# GaInBiAs (R3m): lattice parameter c controlled by share of Bi replaced by Sb

We sought the share of Bi replaced by Sb at which the lattice parameter c of GaInBiAs (R3m) reaches 21.3095 Å within 0.0200 Å, using PBEsol calculations in the unnamed plane-wave code. Calculations are available only at the following settings: 0, 25, 50, 75 and 100 %.

The first setting, 25 %, gives a value of 21.4109 Å.
As the result lies above the target and a single run does not indicate which way to proceed, we tried 75 %, which gives 21.2323 Å.
Drawing a straight line through the two most recent runs gives an estimate of about 53 %. The nearest setting available is 50 %, which yields 21.3196 Å.
The result is within the tolerance, so no further runs were required.